Calculations with LDA in the unnamed plane-wave code are used to find the biaxial strain in the (001) plane at which the density of Ga3InCu4O8 (C2/m) comes to 6.603 g/cm³, within 0.010 g/cm³. The choice of setting is confined to -1.6, -0.8, 0, +0.8 and +1.6 %, as runs cannot be performed anywhere else.

A first run was made at 0 %, giving 6.551 g/cm³. With the value so far being too low, the search is moved towards −0.8 %, because stretching a crystal usually lowers its density. This run gives 6.599 g/cm³. The value is accepted, since it falls within the tolerance of the target. The search ends after two runs.